At what biaxial strain in the (001) plane is the mean nearest-neighbour distance of Cu4AgPt (Pm) equal to 2.5484 Å, within 0.0005 Å? We settle this with PBEsol calculations in VASP 6.6.1. Keep in mind that the runs are limited to -0.5, 0, +0.5 and +1 %.

Starting at -0.5 %, we obtain 2.5396 Å. We are too low at the moment. Recall that stretching a crystal usually moves its atoms apart. Following that, we try 0 % next, which gives 2.5442 Å.

From a linear estimate, the target should lie near +0.46 %. The closest setting available is +0.5 %, giving 2.5481 Å. That meets the target, so we stop after three runs.

For reference, every run from this section is collected in the following table, from first to last.

```
strain (%)  mean nearest-neighbour distance (Å)
-0.5                                     2.5396
0                                        2.5442
0.5                                      2.5481
```